The question here is at which biaxial strain in the (100) plane the density of Al2GaIn3N6 (Cm) reaches 5.77 g/cm³, within 0.01 g/cm³. We answer it with PBE calculations in VASP. We can run the calculation at -1, 0, +1 and +2 %, and at no other setting.

At +2 %, the first calculation gives 5.58 g/cm³. The result so far is too low, and stretching a crystal usually lowers its density. On that basis the search continues with +1 %, which returns 5.64 g/cm³. Following a straight line through the last two runs leads to roughly -1.2 %. The closest available setting, -1 %, yields 5.78 g/cm³. That is close enough to the target of 5.77 g/cm³, and the search stops after three runs.